This section determines the biaxial strain in the (001) plane at which the density of ZnHgS2 (Cm) reaches 5.79 g/cm³, within 0.01 g/cm³, using PBE calculations in VASP. Calculations are available only at the settings -0.8, 0, +0.8 and +1.6 %.

The first run, at 0 %, gives 5.87 g/cm³. The value obtained so far is too high. Since stretching a crystal usually lowers its density, the next run uses +1.6 %, which gives 5.79 g/cm³. The target of 5.79 g/cm³ is thereby met within the tolerance, and the search ends after two runs.